This section determines the pressure at which FeNi (P4/mmm) attains a density of 9.268 g/cm³, with a tolerance of 0.040 g/cm³. All runs use PET-OMat-S in UPET. The available runs are limited to 0, 3, 6 and 9 GPa.

The first run, at 0 GPa, gives 8.496 g/cm³. The current value is too low. Since pressure raises the density, the setting should move accordingly. The next run uses 3 GPa. Its value is 8.644 g/cm³. The direction was right, but the step was too short. At 6 GPa, further along, the value is 9.280 g/cm³. With this result the target is met within the tolerance. In total the search took three runs. An interpolation between the runs places the exact value of 9.268 g/cm³ near 5.94 GPa.